The question is which of 14 crystals of three elements has a minimum direct gap of 1.302 eV, within 0.100 eV. The minimum direct gap is calculated with PBE+D4 in VASP 6.6.1, one candidate at a time. Previously calculated values of the formation energy are shown below. Each row is one candidate.

| candidate | structure | formation energy (eV/atom) |
|---|---|---|
| RbLi2Sb | Heusler | -0.38 |
| CaCdBr4 | P2/m | -1.70 |
| CsLi2Sb | Heusler | -0.30 |
| KAgI2 | P-3m1 | -1.00 |
| BiClO | P4/nmm | -1.43 |
| GaInSe2 | R3m | -0.48 |
| Zn3SeS2 | C222 | -0.67 |
| Al5AuS8 | F-43m | -1.05 |
| CaCdI4 | P2/m | -1.44 |
| Li6Br3N | Fm-3m | -1.18 |
| Ba2ZnN2 | I4/mmm | -0.57 |
| KAgCl2 | P-3m1 | -1.20 |
| Ba2BeN2 | I4/mmm | -0.82 |
| NaAuO | Cmme | -0.72 |

Among crystals of three elements, a higher formation energy usually goes with a smaller minimum direct gap. The search uses this to pick the next candidate.

First, CaCdI4 is calculated. It gives 2.337 eV. The result is above the target. The next candidate should have a higher formation energy. That is KAgI2, at -1.00 eV/atom, which gives 2.394 eV. This goes against the rule of thumb. KAgI2 moved the result away from the target. Factors other than the formation energy play a part. Because the value exceeds the target, GaInSe2 is tried next, since its formation energy of -0.48 eV/atom is higher. It returns 0.323 eV. From a straight line through the last two results, the formation energy should be about -0.73 eV/atom. NaAuO, with -0.72 eV/atom, is the nearest one left. It gives 1.737 eV. A straight line through the last two results puts the target at a formation energy of about -0.65 eV/atom. Of the crystals left, Zn3SeS2 comes nearest, with -0.67 eV/atom. It gives 1.206 eV. The search is complete after five runs. This crystal meets the target.